The aim is a density of 5.52 g/cm³ (tolerance 0.01 g/cm³) for Sn2TeSeS2 (P3m1), to be reached by adjusting the biaxial strain in the (0001) plane. All runs are carried out with VASP at the PBE+D3(BJ) level. Runs are limited to the following settings: -0.75, 0, +0.75 and +1.5 %.

The search is begun at 0 %, where 5.56 g/cm³ is found. Because stretching a crystal usually lowers its density, a value that is too high indicates on which side the search should continue. Accordingly, +0.75 % is tried next, and 5.52 g/cm³ is obtained. The target of 5.52 g/cm³ is thus reached at +0.75 %, with 5.52 g/cm³.